Finding the biaxial strain in the (001) plane at which BaSrNb2O6 (P4/mmm) reaches a chosen density

We wish to determine the biaxial strain in the (001) plane that brings the density of BaSrNb2O6 (P4/mmm) to 6.38 g/cm³, to within 0.01 g/cm³. The calculations are made in VASP with PBEsol. In the present case, a calculation can be run at -2.25, -1.5, -0.75 and 0 % only.

At 0 %, the calculated value is 6.33 g/cm³. The current value is too low. From physics we expect the following: stretching a crystal usually lowers its density. Following this, we continue with -1.5 % and obtain 6.46 g/cm³. The last two runs define a straight line, which crosses the target at approximately -0.58 %. At the nearest available setting, -0.75 %, we obtain 6.40 g/cm³. At this stage we have tried the neighbouring settings -0.75 % and 0 %. The target of 6.38 g/cm³ lies between their results, but neither falls within the tolerance, so the search stops here. The nearest result belongs to -0.75 % and equals 6.40 g/cm³. A linear estimate places the target at roughly -0.54 %.

The table below lists all the runs described above, in the order in which they were carried out.

```
strain (%)  density (g/cm³)
0                      6.33
-1.5                   6.46
-0.75                  6.40
```